Using SCAN in VASP, the band gap of SnSeS (single layer) is calculated at several values of the biaxial strain in its plane until it comes to 1.400 eV, within 0.010 eV. Only the following settings can be run: 0, +1.2, +2.4 and +4.8 %.

Starting at +4.8 %, the value comes out as 1.485 eV. Next run: +1.2 %, which gives 1.355 eV. It was chosen because the first run used a setting at one end of the range and gave too high a value, so all remaining candidates lie on one side. From the last two results, a straight line meets the target at roughly +2.4 %. The run at +2.4 %, the closest available, gives 1.400 eV. With this, the target 1.400 eV is met within the tolerance. The search is complete.